Finding the biaxial strain in the (0001) plane that gives SiGe (P-3m1) a chosen elastic constant C13

This section searches for the biaxial strain in the (0001) plane that gives SiGe (P-3m1) an elastic constant C13 of 25 GPa, within 1 GPa, using PBEsol in Quantum ESPRESSO. Runs are limited to 0, +1, +2 and +3 %, and no other setting can be chosen.

The first run, at 0 %, gives 31 GPa. With the first result too high and the first setting already at the edge of the range, there is only one direction left to search. Running +1 % next gives 28 GPa. The linear estimate from the last two runs is about +2.0 %, so the next run is at +2 %, the nearest available setting. It gives 25 GPa. With that, the target is reached within the tolerance and the workflow stops.